Take BP (zinc blende). We change its biaxial strain in the (001) plane until the in-plane stress is 11.0 GPa, within 1.0 GPa. The calculations are PBEsol, done in Quantum ESPRESSO. There are runs at -3, -1.5, +1.5 and +3 %. Those are the only settings we can use.

At +1.5 %, the first run gives 5.5 GPa.

Right now we are too low. From physics, more stretching needs more tensile stress. So the next run should use +3 %. That run gives 10.5 GPa.

That result falls inside the tolerance. The search ends here, with two runs in total.